## Which of the crystals of space group Pm comes closest to a target formation energy?

Which of 10 crystals of space group Pm has a formation energy of -0.369 eV/atom, within 0.010 eV/atom? The formation energy is calculated with optB88-vdW in VASP 6.6.1, one candidate at a time. From earlier calculations we already know the volume per atom of every candidate. These values are collected in the following table.

```
candidate    volume per atom (Å³)
Ga2In2Sb3As                 31.33
Ni4Si3Ge                    12.75
GeSnSe3S                    24.26
Pd2PtRuGe4                  16.55
WMoS4                       18.68
PdPt3Si3Ge                  15.87
CoPd2PtGe4                  15.97
NiPtSiGe                    14.81
GeSnSeS3                    22.81
NiPd2PtGe4                  16.21
```

Earlier calculations on crystals of space group Pm show that the formation energy mostly increases with the volume per atom. This rule, which we apply only to crystals of space group Pm, guides the choice.

Our first choice is NiPd2PtGe4, which gives -0.386 eV/atom. This is too low, so we turn to a crystal with a larger volume per atom: Pd2PtRuGe4, with 16.55 Å³. It gives -0.381 eV/atom. We are below the target, so we move to WMoS4, with a larger volume per atom of 18.68 Å³. Its result is -0.854 eV/atom. The value for WMoS4 is further from the target than before. This shows that the volume per atom alone does not fix the result, and the search continues. We are below the target, so we move to GeSnSe3S, with a larger volume per atom of 24.26 Å³. Its result is -0.265 eV/atom. A straight line through the last two results puts the target at a volume per atom of about 23.27 Å³. Of the remaining crystals, GeSnSeS3 comes nearest (22.81 Å³), and it gives -0.377 eV/atom. The answer is GeSnSeS3, at -0.377 eV/atom, found after five runs.